## Finding the strain along [1-100] under uniaxial stress that gives CoIr2Si6 (P-3m1) the wanted volume per atom

The question is simple to state: what strain along [1-100] under uniaxial stress gives CoIr2Si6 (P-3m1) a volume per atom of 14.607 Å³, to within 0.007 Å³? Calculations with optB86b-vdW in VASP 6.6.1 provide the answer. I can only run the calculation at the following settings: -2, -1, 0, +1 and +2 %.

I start with a run at -2 % and obtain 14.554 Å³. My result is too low at this point. Since stretching a crystal usually gives it more volume, the next setting should be 0 %. It gives 14.624 Å³. The runs at -2 % and 0 % bracket the target. A run at -1 %, in between, gives 14.587 Å³. Neither -1 % nor 0 % gives a result within the tolerance, although the target of 14.607 Å³ lies between them and no setting is available in between. The closest is 0 % with 14.624 Å³. Interpolating linearly, I estimate that the target is reached at about -0.5 %.

Here, in the order in which I made them, are all the runs discussed so far.

| strain (%) | volume per atom (Å³) |
|---|---|
| -2 | 14.554 |
| 0 | 14.624 |
| -1 | 14.587 |